The density is to be calculated with r2SCAN in the unnamed code, one crystal at a time, until one of 16 crystals of space group Pm-3n is found with a value of 6.4 g/cm³, within 0.4 g/cm³.

For every candidate, the mean atomic mass is known in advance:

| candidate | mean atomic mass (u) |
|---|---|
| S | 32.06 |
| Mg | 24.30 |
| P | 30.97 |
| W | 183.84 |
| Sn | 118.71 |
| Sr | 87.62 |
| Zr | 91.22 |
| Tl | 204.38 |
| Al | 26.98 |
| Cl | 35.45 |
| Bi | 208.98 |
| K | 39.10 |
| In | 114.82 |
| Cd3O | 88.31 |
| Ca3Ti | 42.03 |
| Sc | 44.96 |

Earlier results for crystals of space group Pm-3n show that those with a higher mean atomic mass mostly have a higher density. This guides the choice of the next candidate.

The first candidate is W, with a density of 18.9 g/cm³.

Because the last result exceeds the target, Mg is taken next for its lower mean atomic mass of 24.30 u. Its result is 1.8 g/cm³.

Assuming a linear relation through the last two results, the target corresponds to a mean atomic mass of about 67.22 u. The remaining candidate closest to this is Sr, with a mean atomic mass of 87.62 u, and it yields 2.6 g/cm³.

The value is too low, so the search turns to a higher mean atomic mass: In, at 114.82 u, gives 7.0 g/cm³.

The value is too high. We move to a lower mean atomic mass and take Zr (91.22 u), which gives 6.5 g/cm³.

The deviation is within the tolerance. The crystal sought has therefore been found after five runs.